# Tuning the lattice parameter a of Sc2SeO2 (I4/mmm) by pressure

The question is: what pressure brings the lattice parameter a of Sc2SeO2 (I4/mmm) to 3.508 Å, to within 0.006 Å? The calculations use PET-OMat-S in UPET 0.3.1. For this question, the set of allowed settings is fixed: 0, 5, 10 and 15 GPa.

The first run, at 0 GPa, gives 3.632 Å.

At this point the result is too high. It is known that pressure usually shortens the lattice parameters. Applying this, the next setting is 10 GPa, and the run gives 3.544 Å.

A straight line through the last two runs reaches the target at about 14.1 GPa. The nearest available setting is 15 GPa, and it gives 3.510 Å.

This result is within the tolerance, and the search ends after three runs.